# Which biaxial strain in the (001) plane gives SrCa6Cd (P4/mmm) the density of states near the Fermi level we want

Using PBEsol in SIESTA 5.4.2, we look for the biaxial strain in the (001) plane at which SrCa6Cd (P4/mmm) reaches a density of states near the Fermi level of 1.09 states/eV per atom, allowing 0.01 states/eV per atom either way. Only a fixed set of settings is available for runs, namely -1.6, -0.8, 0, +0.8 and +1.6 %.

Our first run is at +1.6 %, with a result of 0.96 states/eV per atom. The first run already used the setting at one end of the range, and the result came out too low. That leaves only the settings on one side, so the next run uses 0 %, which gives 1.01 states/eV per atom.

From a straight line through the last two points, the target should be at roughly −2.56 %. At −1.6 %, the nearest setting, we get 1.08 states/eV per atom. This is close enough to the target of 1.09 states/eV per atom, which ends the search after three runs.